Among 8 crystals of three elements, a crystal with a minimum direct gap of 0.98 eV is sought, within a tolerance of 0.20 eV. Each candidate is calculated in turn, with HSE03 in VASP 6.6.1. All calculations start from geometries relaxed with r2SCAN. The following table gives the known mean atomic mass of each candidate.

```json
[
  {"candidate": "ZrCoBi", "structure": "half-Heusler", "mean atomic mass (u)": 119.71},
  {"candidate": "ScGaO3", "structure": "Cm", "mean atomic mass (u)": 32.54},
  {"candidate": "GeSnC4", "structure": "P3m1", "mean atomic mass (u)": 39.90},
  {"candidate": "In5Sb3P2", "structure": "Imm2", "mean atomic mass (u)": 100.13},
  {"candidate": "ScGaO3", "structure": "Pnma", "mean atomic mass (u)": 32.54},
  {"candidate": "ScAlO3", "structure": "Cm", "mean atomic mass (u)": 23.99},
  {"candidate": "Sc3InN4", "structure": "I4/mmm", "mean atomic mass (u)": 38.21},
  {"candidate": "TaRuSb", "structure": "half-Heusler", "mean atomic mass (u)": 134.59}
]
```

For crystals of three elements, previous results indicate that the minimum direct gap is mostly smaller when the mean atomic mass is higher. This is used to order the candidates. The first calculation, for ScGaO3 (Cm), yielded 4.42 eV. The result exceeds the target. The next candidate is therefore In5Sb3P2, whose mean atomic mass is higher at 100.13 u. Its result was 0.22 eV. The value lies below the target. The next calculation was for GeSnC4, which has a lower mean atomic mass (39.90 u), and the result was 0.54 eV. Too low. Following the rule of thumb, Sc3InN4 was chosen next for its lower mean atomic mass of 38.21 u, and it gave 1.59 eV. After four runs, no crystal meeting the condition has been found. The results and the search rule together place the mean atomic mass of the wanted crystal between 38.21 u and 39.90 u, a range that no remaining candidate occupies. Nearest to the target of 0.98 eV was GeSnC4, with 0.54 eV.